### Zn (hcp): adjusting biaxial strain in the (0001) plane to reach a given electron–phonon coupling constant

At what biaxial strain in the (0001) plane does Zn (hcp) have an electron–phonon coupling constant of 0.375, to within 0.002? I find out with calculations in the unnamed code, using r2SCAN. I can only run calculations at the following settings: -1.2, 0, +1.2 and +2.4 %.

I start at 0 % and obtain 0.379. The value is above the target. A single run does not tell me the direction, so I try +2.4 % next and get 0.472. The direction was wrong. At −1.2 %, on the opposite side, the result is 0.374. This is within the tolerance, so I stop here. Interpolation between the runs puts exactly 0.375 at about −0.96 %.